The aim of this numerical experiment is to find, among 10 crystals that contain indium, one whose band gap is 0.374 eV within 0.070 eV. The band gap is calculated with RPBE in GPAW, one candidate at a time. Before these calculations, the crystal structures had been relaxed with PBEsol.

Already available for every candidate is the mean atomic mass, listed in the following table.

```
candidate,structure,mean atomic mass (u)
In4SbAs3,Cm,100.73
YAl2Ga4InN8,Cm,40.54
Cs2InAgCl6,Fm-3m,70.12
Ga2In2Bi3P,Pmm2,128.38
ScAlGaInO6,Cm,35.25
Al2In2Bi3P,Pmm2,117.69
AlGaInN3,P2_1,42.26
In2SbAs,R3m,106.58
AlIn2As3,P3m1,80.23
In8Sb3As4P,R3m,100.91
```

For crystals that contain indium, earlier results indicate that a higher mean atomic mass mostly comes with a smaller band gap, so the next candidate is picked accordingly.

For ScAlGaInO6, with which the search opens, the result is 2.999 eV. Because the last result is too high, we move to Al2In2Bi3P, whose mean atomic mass of 117.69 u is higher. The calculation yields 0.000 eV. The straight line through the last two results hits the target near 107.41 u in mean atomic mass. Of the crystals left, In2SbAs is nearest, with 106.58 u. It comes out at 0.000 eV. The result is below the target, so we continue with In4SbAs3, a candidate with a lower mean atomic mass (100.73 u), and obtain 0.000 eV. To raise the value toward the target, a crystal with a lower mean atomic mass is chosen next: AlIn2As3, at 80.23 u, which gives 0.372 eV. The crystal therefore matches the target within the tolerance and is the one the search was looking for.